Share of Zn replaced by Ga as a means of setting the lattice parameter a of ZnTe (zinc blende)

Using the unnamed code at the PBEsol level, we search for the share of Zn replaced by Ga at which the lattice parameter a of ZnTe (zinc blende) equals 6.067 Å within 0.002 Å. Calculations could be carried out only at 0, 3.7, 6.25 and 12.5 %.

A first calculation is made at 6.25 %, giving 6.093 Å. This value is too high, and since a single run does not indicate the direction of change, a second run is made at 0 %. It gives 6.066 Å. The result agrees with the target of 6.067 Å within the tolerance, which concludes the search.